Search among crystals that contain sulfur for a given refractive index

Among 12 crystals that contain sulfur, we search for one with a refractive index of 2.25, within 0.02. Candidates are calculated one at a time with PBEsol in the unnamed plane-wave code.

Earlier calculations give the minimum direct gap of each candidate, listed below.

| candidate | minimum direct gap (eV) |
|---|---|
| LiGaSnS4 (I-4) | 2.2 |
| Zn6Se5S (R3) | 1.4 |
| ZnS (P6_3mc) | 2.1 |
| GaAgSnS4 (I-4) | 1.3 |
| Li4Cd2GeSnS8 (Pm) | 2.1 |
| BeCd3S4 (I-42m) | 1.6 |
| MgZnS2 (P-4m2) | 2.5 |
| Zn2SeS (P-4m2) | 1.6 |
| ZnBeS2 (R3m) | 3.2 |
| ScCuS2 (I-42d) | 1.3 |
| Mg2Zn2CdS5 (I-4m2) | 2.0 |
| Na2GaInS4 (I-4) | 2.2 |

The choice is guided by earlier results for crystals that contain sulfur: where the minimum direct gap is larger, the refractive index is mostly lower.

1. First, GaAgSnS4 is calculated: 2.70.
2. The result is too high. Next is MgZnS2, whose minimum direct gap is larger (2.5 eV), giving 2.25.

This is within tolerance of the target, 2.25, so this crystal is the one sought. The search took two runs.